Matching a desired band gap within a set of crystals that contain aluminium

This search goes through 9 crystals that contain aluminium to find one with a band gap of 3.0 eV within 0.1 eV. The calculations use LDA in FLEUR, one crystal at a time. The crystal structures used here had been relaxed beforehand with PBEsol. The mean atomic mass of each candidate is already known and is listed in the following table.

| candidate | mean atomic mass (u) |
|---|---|
| Al2InN3 (P3m1) | 35 |
| AlCoAg2 (R-3m) | 75 |
| Al2CO (P-6m2) | 20 |
| AlFePtRh (Pmmm) | 95 |
| Al3CuIrMo3 (P3m1) | 78 |
| Al3NiN (Pm-3m) | 31 |
| AlGaB2N4 (Amm2) | 22 |
| Y3AlO6 (R3) | 39 |
| ScAlIn2N4 (R3m) | 45 |

For crystals that contain aluminium, previous results indicate that the band gap is mostly smaller where the mean atomic mass is higher. This trend is used to choose candidates.

We start with AlCoAg2, which gives 0.0 eV. This is too low, so a crystal with a lower mean atomic mass is next: AlGaB2N4, whose mean atomic mass is 22 u. It gives 3.0 eV. The search is complete after two runs, with this crystal as the result.